Using rigid-ion Morse in LAMMPS, we calculate the mean nearest-neighbour distance of 10 crystals of space group Pmn2_1 one by one until a value of 1.9319 Å, within 0.0060 Å, is found.

Before the search begins, the mean atomic mass is known for all candidates. The values are listed below.

```
candidate  mean atomic mass (u)
TiSnO4                     38.4
TiGeO4                     30.7
GeSnO4                     42.6
TiSiO4                     23.3
SnSiO4                     35.1
SiGeO4                     27.5
MgCoO2                     28.8
BaSrZr2O6                  50.3
MgZnO2                     30.4
ZrGeO4                     38.0
```

To guide the choice, we rely on earlier results for crystals of space group Pmn2_1: in these, a higher mean atomic mass is mostly found together with a larger mean nearest-neighbour distance.

The first candidate is TiSnO4. Its mean nearest-neighbour distance is 1.9779 Å. This is too high, so the next candidate should have a lower mean atomic mass. We take ZrGeO4, with a mean atomic mass of 38.0 u, and obtain 1.9352 Å. This is close enough to the target of 1.9319 Å, so this is the crystal we set out to find.